The aim is to find, among 10 crystals that contain strontium, a crystal whose minimum direct gap comes to 1.31 eV within 0.30 eV. The minimum direct gap of one candidate at a time is calculated with HSE06@PBE in GPAW 26.7.0. Structural relaxation was done in a separate, earlier step with PBEsol, and the values here were computed on the resulting structures.

The following table lists the candidates together with their mean atomic masses, which were available beforehand.

| candidate | structure | mean atomic mass (u) |
|---|---|---|
| SrMgF4 | R-3m | 31 |
| Sr2TaAlO6 | C2/m | 48 |
| SrPbNF | R3m | 82 |
| Sr3CaSe4 | Pm-3m | 77 |
| SrZnCdAs2 | P3m1 | 83 |
| Sr3SO2 | P-3m1 | 54 |
| Sr3ZrSn2O9 | Pmm2 | 49 |
| SrBiSbO6 | P312 | 57 |
| SrMg2F6 | P-3m1 | 28 |
| SrZrAl2O6 | R32 | 33 |

For crystals that contain strontium, earlier results show that the mean atomic mass and the minimum direct gap mostly move in opposite directions, with a higher mean atomic mass usually meaning a smaller minimum direct gap. This pattern guided which candidates were tried.

1. The search starts with SrZrAl2O6, whose minimum direct gap comes out at 5.55 eV.
2. That result is too high, so the next candidate is a crystal with a higher mean atomic mass: SrBiSbO6, whose mean atomic mass is 57 u. It gives 3.44 eV.
3. According to a linear estimate based on the last two results, a mean atomic mass of about 81 u should meet the target. Of the remaining candidates, SrPbNF lies closest at 82 u, and the calculation returns 2.37 eV.
4. To bring the value down, the search turns to SrZnCdAs2, which has a higher mean atomic mass of 83 u. Its result is 0.78 eV.

The search therefore closed without finding a suitable crystal. Both the rule that guided it and the values obtained so far suggest a mean atomic mass between 82 u and 83 u, yet none of the candidates still untried lies within those bounds. The value for SrZnCdAs2, 0.78 eV, was the closest one reached.